Goal: an ionisation energy of 2.1 eV, within 0.1 eV, among 15 films with (11-20) faces. Candidates are calculated singly with LAK in VASP. The crystal structures had been relaxed with r2SCAN before these calculations. Earlier calculations give the band gap of each candidate:

| candidate | crystal structure | film | band gap (eV) |
|---|---|---|---|
| Si3Sn(11-20) | P3m1 | 10.0 Å, H-capped | 1.619 |
| PbS(11-20) | P6_3mc | 8.2 Å | 1.615 |
| Sn2TeSe(11-20) | R-3m | 4.3 Å | 1.246 |
| Al3AsPN(11-20) | P3m1 | 7.3 Å | 1.906 |
| ZnHgSeS(11-20) | P3m1 | 8.1 Å | 1.906 |
| Pb2TeS(11-20) | R-3m | 8.9 Å | 1.504 |
| NaInSe2(11-20) | R-3m | 6.0 Å | 1.548 |
| GaInP2(11-20) | P3m1 | 4.0 Å | 2.277 |
| Cs2PtC2(11-20) | P-3m1 | 8.6 Å | 0.585 |
| GaBP2(11-20) | R3m | 7.1 Å | 1.193 |
| Zn2BeS3(11-20) | P3m1 | 3.7 Å | 4.030 |
| Cd2TeS(11-20) | R3m | 8.7 Å | 1.903 |
| KClO3(11-20) | R3m | 11.4 Å | 5.955 |
| GeSnTeSe(11-20) | R3m | 6.3 Å | 0.765 |
| Be4CdSe2S3(11-20) | R3m | 7.2 Å | 3.237 |

Earlier results hold a useful trend for films with (11-20) faces. Their ionisation energies mostly rise with their band gaps, so a larger band gap points to a higher ionisation energy, and this guides the choice. First comes Be4CdSe2S3(11-20), whose ionisation energy is 6.4 eV. The value exceeds the target. A crystal with a smaller band gap is next, GeSnTeSe(11-20) with 0.765 eV, and it gives 4.8 eV. The result is too high. With a smaller band gap of 0.585 eV, Cs2PtC2(11-20) is next and gives 2.1 eV. That meets the tolerance. The search ends here after three runs.